This section asks which share of Ni replaced by Pt gives Co4Ni3Cu5 (Pmm2) a lattice parameter b of 4.28 Å, within 0.01 Å, and answers it with PET-OMat-S calculations in UPET 0.3.1. Calculations can be done at 0, 33.3, 66.7 and 100 % and at no other setting.

At 33.3 %, the first run gives 4.17 Å.

The value is too low. Since a single run does not show the direction, a second one follows at 100 % and gives 4.28 Å.

The result lies close enough to 4.28 Å, so the search stops after two runs.